The question is which of 12 crystals of space group P-3m1 has a longitudinal speed of sound of 9.663 km/s, within 0.200 km/s. I calculate the longitudinal speed of sound with SevenNet-l3i5 in SevenNet, one candidate at a time.

The mean atomic mass is already known for every candidate and is listed below.

| candidate | mean atomic mass (u) |
|---|---|
| TaNbC2 | 74 |
| SnPb2TeSe2 | 136 |
| Al3CoNiRu | 50 |
| Hf2TiC2N | 74 |
| IrRu | 147 |
| CrMoN2 | 44 |
| Ag8OF3 | 78 |
| HfWN2 | 98 |
| La2O3 | 65 |
| In3CuAu2 | 134 |
| Ti2SnPb3O9 | 65 |
| TiAl4C4 | 23 |

Earlier results for crystals of space group P-3m1 show that those with a higher mean atomic mass mostly have a lower longitudinal speed of sound. This relation guides the choice among the candidates.

I began with Ti2SnPb3O9. Its longitudinal speed of sound comes out as 5.162 km/s. Since the result is below the target, I picked a crystal with a lower mean atomic mass: TiAl4C4, at 23 u. It gives 9.713 km/s. The result meets the target value 9.663 km/s, so this is the crystal I was looking for.